The minimum direct gap of BiSbTe3 (P2_1/m) should come to 0.425 eV (tolerance 0.006 eV). The biaxial strain in the (001) plane is varied, and each setting is calculated with HSE03 in VASP. Structures used here were first relaxed at the PBE+D3(BJ) level. We can set up runs at -1, -0.5, 0, +0.5 and +1 % and at no other setting.

Run 1, at 0 %, yields 0.365 eV.
Since the value is too low and the trend is unknown, a test run follows at +1 %: 0.304 eV.
The last two runs, joined by a straight line, put the target near −0.98 %. Next is −1 %, the nearest available, with 0.424 eV.
That is within the tolerance of the target, so the search stops here.